A target density among crystals of space group P-1

Among 10 crystals of space group P-1, we search for one whose density is 8.69 g/cm³ within 0.20 g/cm³. The candidates are calculated one by one with r2SCAN, using the unnamed code.

Below are the candidates together with their known mean atomic mass.

| candidate | mean atomic mass (u) |
|---|---|
| ZrHfTi2Si4 | 59.72 |
| ZrSiGeSnO8 | 36.55 |
| Sc2Al4GaInO12 | 28.72 |
| Nb2Cu3O8 | 38.80 |
| Ta2NbWO8 | 63.89 |
| Sr2SeSO6 | 38.23 |
| AlGa3As2P2 | 55.99 |
| KLi3PbO4 | 36.79 |
| Al2AgAu | 89.70 |
| Li2CuW2O8 | 44.08 |

Among crystals of space group P-1, a higher mean atomic mass mostly goes with a higher density, according to earlier results. This guided which candidate to try next.

We start with AlGa3As2P2, which gives 4.25 g/cm³.

To bring the value up, we take Al2AgAu, which has a higher mean atomic mass (89.70 u). This gives 8.80 g/cm³.

That matches the target of 8.69 g/cm³, and the search stops after two runs.